Finding the biaxial strain in the (001) plane that gives VCoSi (Pnma) a chosen volume per atom

For VCoSi (Pnma), the volume per atom should reach 12.107 Å³, within 0.010 Å³. The biaxial strain in the (001) plane needed is found with PBE in VASP. The choice is limited to -1, -0.5, 0, +0.5 and +1 %, since runs are possible only there.

Starting at 0 %, the value is 12.037 Å³. +1 % comes next and gives 12.187 Å³. It was chosen because the value so far is too low and stretching a crystal usually gives it more volume. A straight line through the last two runs reaches the target at about +0.47 %. The nearest available setting, +0.5 %, gives 12.111 Å³. That lies close enough to the target of 12.107 Å³, and the search stops here.